Finding the share of Sn replaced by Ge that gives Si3Sn (Fmm2) a chosen lattice parameter c

The question is at which share of Sn replaced by Ge the lattice parameter c of Si3Sn (Fmm2) reaches 9.9381 Å, within 0.0300 Å. Calculations with PET-MAD-S 1.6 in UPET are used to answer it. Calculations are available only at 0, 33.3, 66.7 and 100 %.

The search begins at 100 %, which yields 9.5824 Å. The opening run, at an outermost setting, returned a value below the target. All remaining candidates lie on one side of it. The search continues with 66.7 %, which gives 9.7554 Å. A linear estimate based on the two most recent runs gives about 32 %. The nearest setting available is 33.3 %, and the result there is 9.9565 Å. This result is within the tolerance. No further run is needed.

The table below lists all runs described above. They appear in the order in which they were made.

| share replaced (%) | c (Å) |
|---|---|
| 100 | 9.5824 |
| 66.7 | 9.7554 |
| 33.3 | 9.9565 |